At what strain along [010] under uniaxial stress does the transverse strain of Sb8Te3Se9 (Pm) reach 0.30 %, within 0.03 %? We answer this with PBE+D3(BJ) calculations in VASP 6.6.1. Calculations can only be run at the following settings: -1, -0.5, +0.5 and +1 %.

Starting at +1 %, we obtain −0.32 %. A crystal that is stretched in one direction usually shrinks across it, as is well established. With the value too low, the search moves to +0.5 % and obtains −0.16 %. Linearly, the target should lie near −0.94 %. The closest setting available is −1 %, and it gives 0.32 %. That is within the tolerance of the target, so the search stops here.